Which of 11 crystals that contain arsenic has a transverse speed of sound of 2.4 km/s, within 0.1 km/s? The transverse speed of sound is calculated with MACE-MPA-0 in MACE 0.3.16, one candidate at a time.

The candidates and their known mean atomic mass are as follows.

| candidate | mean atomic mass (u) |
|---|---|
| GaInSbAs (R3m) | 95.3 |
| Al3Ga2InAs6 (P31m) | 65.4 |
| GaIn4Sb3As2 (R3m) | 104.4 |
| GaIn5As5P (Cm) | 87.5 |
| In6Sb5As (Cm) | 114.4 |
| CrRuAs2 (Pmc2_1) | 75.7 |
| Ga2InSbAs2 (P3m1) | 87.6 |
| Sr6Li2SbAsO12 (R-3) | 42.2 |
| AlGaInAs3 (Cm) | 72.7 |
| Nb2SiAs (P6_3/mmc) | 72.2 |
| TaNb4As5 (C2/m) | 92.7 |

Within crystals that contain arsenic, earlier results show mean atomic mass and transverse speed of sound mostly moving in opposite directions, a higher mean atomic mass with a lower transverse speed of sound. This guides the search.

For Al3Ga2InAs6, the first candidate, the transverse speed of sound is 2.6 km/s. Too high. Next is a crystal with a higher mean atomic mass: AlGaInAs3, at 72.7 u. It gives 2.4 km/s. The result is within the tolerance. This crystal is the one sought, found after two runs.